Candidates: 13 crystals of four elements. Target heat capacity at 300 K: 16.7 J/(K·mol of atoms), within 0.3 J/(K·mol of atoms). Method: PBEsol in Quantum ESPRESSO, one candidate at a time.

The table lists the mean nearest-neighbour distance for each candidate. The values come from earlier calculations.

\begin{tabular}{lrr}
\hline
candidate & structure & mean nearest-neighbour distance (Å) \\
\hline
YScP2O8 & I-4m2 & 1.663 \\
CaZnSbF & P4/nmm & 2.535 \\
ZrHfSi2O8 & I-4m2 & 1.712 \\
ZrHfGe2O8 & I-4 & 1.839 \\
BaAlGeH & P3m1 & 2.148 \\
Sr2CaSbN & P4/mmm & 2.698 \\
BaSrCd4As4 & C2/m & 2.810 \\
YScInN3 & P3m1 & 2.304 \\
Na2MgZnAs2 & P-4m2 & 2.750 \\
CaZnC2O6 & R-3 & 1.478 \\
Cs2NaScF6 & Fm-3m & 2.277 \\
Na3ScIn2S6 & C2/m & 2.668 \\
Ba2CuClO2 & R-3m & 2.294 \\
\hline
\end{tabular}

Earlier results cover crystals of four elements. In these, the heat capacity at 300 K is mostly higher where the mean nearest-neighbour distance is larger. The search uses this as a guide.

1. The search starts with CaZnC2O6. The result is 16.1 J/(K·mol of atoms).
2. The result is too low. Next is ZrHfSi2O8, with a larger mean nearest-neighbour distance (1.712 Å). It gives 16.8 J/(K·mol of atoms).

This is the crystal sought. The search ends.